Among 12 crystals of two elements, we look for one whose maximum zone-centre phonon frequency without LO shift equals 203 cm⁻¹, within 20 cm⁻¹, calculating one candidate after another with PET-OMAD-S in UPET.

Earlier calculations give the volume per atom of each candidate, as listed below.

```
candidate,structure,volume per atom (Å³)
BaHg3,Cu3Au type,29.391
ZrO2,fluorite,10.806
Mg2Cd,antifluorite,24.895
MgSc,CsCl type,22.602
BaSe3,P-42_1m,27.123
MgN2,I4/mmm,9.616
NbN,wurtzite,12.827
Cr3O,P-31c,9.940
Zn2Bi,P6_3/mmc,20.895
PtBi,NiAs type,22.585
Mg2Sn,antifluorite,25.489
MoP2,C2/m,14.320
```

Among crystals of two elements, a larger volume per atom mostly goes with a lower maximum zone-centre phonon frequency without LO shift, according to earlier results. The search uses this to choose among the candidates. For the first candidate, BaHg3, the calculation yields a maximum zone-centre phonon frequency without LO shift of 92 cm⁻¹. This is too low, so the next candidate has a smaller volume per atom: Mg2Sn, at 25.489 Å³. It gives 211 cm⁻¹. This crystal matches the target of 203 cm⁻¹, so no further candidate is needed.